We want the density of Ga7Sb4P3 (R3m) to come to 5.138 g/cm³, give or take 0.005 g/cm³, and we look for the strain along [0001] under uniaxial stress that does this. Each run is a PBEsol calculation in VASP 6.6.1. Only -1, 0, +1 and +2 % can be chosen as settings for a run.

The first run, at 0 %, gives 5.108 g/cm³.

The value so far is too low. Since stretching a crystal usually lowers its density, the next run uses -1 %, which gives 5.138 g/cm³. Since this lies within the tolerance, we stop here.